We want to find the biaxial strain in the (001) plane at which the density of Ba2CuHgO4 (P4/mmm) reaches 7.439 g/cm³, within 0.030 g/cm³. We answer this with calculations using LDA in the unnamed plane-wave code. Only the following settings are possible for the runs: -3, -1.5, 0, +1.5 and +3 %.

The first run is at 0 %. It gives 7.352 g/cm³. It is known that stretching a crystal usually lowers its density. The current value is too low, so the next setting was -1.5 %. This run gave 7.490 g/cm³. Between -1.5 % and 0 % there is no other setting. The target of 7.439 g/cm³ lies between their results, but neither is within the tolerance. The closest is -1.5 %, with 7.490 g/cm³. A linear estimate gives about -0.9 %.